For ScTlS2 (P6_3/mmc), we search for the biaxial strain in the (10-10) plane that gives a volume per atom of 21.5 Å³ within 0.1 Å³. The runs use PET-OMAD-S in UPET. Calculations are available only at -2, -1, 0, +1 and +2 %.

A first run at +1 % yields 22.4 Å³.

So far the value is too high. The next setting is -1 %, chosen because stretching a crystal usually gives it more volume. It gives 21.9 Å³.

A straight line through the last two runs reaches the target at about -2.6 %. The nearest available setting is -2 %. It gives 21.6 Å³.

The result lies within the tolerance. The search ends after three runs.